For Na2HCl (R-3m), the aim is to find the biaxial strain in the (0001) plane at which the minimum direct gap comes to 4.180 eV within 0.009 eV. Calculations with PBE, carried out in FLEUR MaX-R8.1, settle the matter. The crystal structures used here had been relaxed beforehand with PBEsol. The search is confined to the settings -2.4, -1.6, -0.8 and 0 %, since these are the only ones at which a run can be made.

We begin at 0 %, where the calculation gives 4.152 eV. Since the first run used a boundary setting and fell short of the target, there was no choice about the direction in which to proceed. The following run, with -1.6 %, gave 4.242 eV. Drawing a straight line through the last two points, one expects the target near -0.50 %. The run at -0.8 %, the nearest setting to this, yields 4.197 eV. The search ends without a setting that meets the tolerance. The neighbouring settings -0.8 % and 0 % give results on either side of 4.180 eV, but neither lies close enough to it. The nearer of the two is -0.8 %, with 4.197 eV, and a straight line between the two results reaches 4.180 eV at about -0.50 %.